# Which of the crystals of three elements has the wanted maximum zone-centre phonon frequency without LO shift

Calculations with PBE, run in VASP 6.6.1, are used here to find which of 13 crystals of three elements has a maximum zone-centre phonon frequency without LO shift of 297.37 cm⁻¹, within a tolerance of 20.00 cm⁻¹, testing one candidate at a time.

The table below gives the bulk modulus for each candidate, taken from earlier calculations.

| candidate | structure | bulk modulus (GPa) |
|---|---|---|
| TiGa2Ag | Heusler | 90.0 |
| Ni2HgSi | P4/mmm | 134.6 |
| Zn3CdS4 | P3m1 | 64.0 |
| MoSiC2 | P6_3mc | 208.8 |
| ZnHg4Te5 | I-4m2 | 35.7 |
| Ga2Ge2O7 | Fd-3m | 198.1 |
| Sn2SeS | R-3m | 51.0 |
| KBiS2 | R-3m | 38.2 |
| Cd2AsBr | P3m1 | 18.9 |
| Zn2TeS | R3m | 52.5 |
| ZrGeTe | P4/nmm | 41.0 |
| Rb2PtBr6 | Fm-3m | 9.9 |
| MgZn4O5 | R-3m | 162.8 |

Among crystals of three elements, a higher bulk modulus has mostly gone together with a higher maximum zone-centre phonon frequency without LO shift in earlier results, and the search makes use of this. The first candidate is ZnHg4Te5, whose maximum zone-centre phonon frequency without LO shift comes out at 164.88 cm⁻¹. The last result lies below the target, which calls for a higher bulk modulus. The candidate Zn3CdS4, at 64.0 GPa, yields 326.79 cm⁻¹. A straight line through the last two results puts the target at a bulk modulus of about 58.9 GPa. Of the candidates left, Zn2TeS comes nearest (52.5 GPa), and it gives 280.85 cm⁻¹. With this, the target of 297.37 cm⁻¹ is met within the tolerance, and the search among the crystals is over.